Pressure as a control on the lattice parameter a of Zn3AlPt3Sn (Amm2)

We sought the pressure at which the lattice parameter a of Zn3AlPt3Sn (Amm2) reached 4.047 Å to within 0.007 Å, using MACE-MPA-0 calculations in MACE. The available runs covered 0, 3, 6 and 12 GPa and no other settings.

Starting at 0 GPa, we obtained 4.118 Å. So far the value had been too high. As pressure usually shortens the lattice parameters, the search continued at 6 GPa, where the result was 4.042 Å. The value was within the tolerance, which ended the search.